Among 11 crystals of two elements, I looked for one with a density of 4.1 g/cm³ (within 0.2 g/cm³), calculating the candidates one after another with rev-vdW-DF2 in CP2K 2026.2. The mean atomic mass, known beforehand for all candidates, is given in the table below.

| candidate | structure | mean atomic mass (u) |
|---|---|---|
| CdS | wurtzite | 72.2 |
| PbS | zinc blende | 119.6 |
| CaN2 | I4/mmm | 22.7 |
| BaSn5 | P6/mmm | 121.8 |
| W3Si | Pm-3n | 144.9 |
| Sn3N4 | I-43d | 58.9 |
| GaPd | CsCl type | 88.1 |
| NbSe2 | R-3m | 83.6 |
| Sb2S3 | R-3m | 67.9 |
| Sb2Se3 | Pnma | 96.1 |
| GeS | R3m | 52.3 |

For crystals of two elements, earlier results show that the density is mostly higher where the mean atomic mass is higher, so the search follows that trend.

For the first candidate, NbSe2, the calculated density is 6.2 g/cm³.

As the result lies above the target, the search continues with Sn3N4, where the mean atomic mass is lower at 58.9 u, and obtains 6.3 g/cm³.

For Sn3N4 the value went the wrong way despite the rule of thumb, which shows that the mean atomic mass alone does not decide the outcome. Even so, the search goes on. As the result lies above the target, the search continues with GeS, where the mean atomic mass is lower at 52.3 u, and obtains 4.1 g/cm³.

This is the crystal we were looking for, so the search stops here.